# Protocol: the pressure needed for a target change in volume per atom of AlB4As2N3 (Cm)

The question is at which pressure the change in volume per atom of AlB4As2N3 (Cm) reaches -7.803 %, within 0.300 %. I answer it with r2SCAN+D3(BJ) calculations in VASP 6.6.1. I can run the calculations only at the following settings: 1, 2, 3 and 4 GPa.

Run 1 is at 2 GPa. It gives -5.728 %. Too high so far. Since a single point does not tell me the direction, I run at 3 GPa as well and obtain -7.782 %. That meets the target of -7.803 % within the tolerance, and the search ends after two runs.